We want to find the share of Al replaced by Ga at which the volume per atom of AlP (zinc blende) reaches 20.50 Å³, within 0.01 Å³. To answer this, we run calculations with PET-MAD-S 1.6 in UPET 0.3.1. Only the settings 0, 25, 50, 75 and 100 % are open to us for calculations.

The search starts at 75 %, where the result is 20.31 Å³. The value lies below the target. Since a single run does not tell us the direction, we try 100 % next and obtain 20.22 Å³. We fit a straight line to the last two runs and find the target at roughly 22 %. Running at 25 %, the nearest available setting, gives 20.45 Å³. From a linear estimate based on the last two runs, we expect the target near 9 %. We run at 0 %, the closest available setting, and obtain 20.52 Å³. The target of 20.50 Å³ lies between the results for 0 % and 25 %, two neighbouring settings, but neither result falls within the tolerance. The closest is 0 %, with 20.52 Å³. A straight line between the two results reaches the target at about 7 %.